## Worked problem: a target substitution energy among bismuth-doped crystals that contain tin

Using PBE in GPAW, candidates among 9 bismuth-doped crystals that contain tin are calculated one by one until one has a substitution energy within 0.100 eV of 0.401 eV. Known distances to the site's neighbours of the candidates, from earlier calculations, are listed below.

```
candidate   crystal structure                      defect  mean distance to neighbours (Å)
AuPtSn4                  R-3m  Bi-doped, cell of 24 atoms                           3.1916
SiGe2Sn                  P3m1  Bi-doped, cell of 32 atoms                           2.7411
Si2Ge3SnN8                 Pm  Bi-doped, cell of 28 atoms                           2.1675
GeSn                     P3m1  Bi-doped, cell of 24 atoms                           2.8490
SiGe2Sn3                 P3m1  Bi-doped, cell of 24 atoms                           2.8508
Ge2SnTe3                   Cm  Bi-doped, cell of 24 atoms                           3.2086
Si2GeSnC2               I-4m2  Bi-doped, cell of 30 atoms                           2.3001
Si4Ge3Sn                  R3m  Bi-doped, cell of 32 atoms                           2.6998
Si4SnC5                  P3m1  Bi-doped, cell of 40 atoms                           2.2494
```

Earlier results for bismuth-doped crystals that contain tin show that those with a larger distance to the site's neighbours mostly have a lower substitution energy. This guides the choice of the next candidate. Starting with Bi-doped Si4SnC5, the result is 2.926 eV. Since the value is too high, the search moves to a larger distance to the site's neighbours. The choice is Bi-doped SiGe2Sn3 (2.8508 Å), which gives 0.657 eV. Above the target: a larger distance to the site's neighbours is needed, and Bi-doped AuPtSn4, at 3.1916 Å, gives 0.396 eV. The search therefore ends here, after three runs, with the crystal that reaches 0.401 eV.